For CdPbTe2 (R-3m) I look for the thickness of a film with (10-10) faces that brings the ionisation energy to 4.72 eV within 0.04 eV. The runs are PBE calculations done in the unnamed plane-wave code. Calculations can be done at 3.9, 5.2, 6.5 and 7.8 Å and at no other settings.

I start at 7.8 Å and obtain 4.91 eV. The first run used a setting at one end of the available range, and its result was too high. Only the settings on one side of it are left, so I run 6.5 Å next. It gives 4.74 eV. The result falls inside the tolerance, and I stop the search at this point.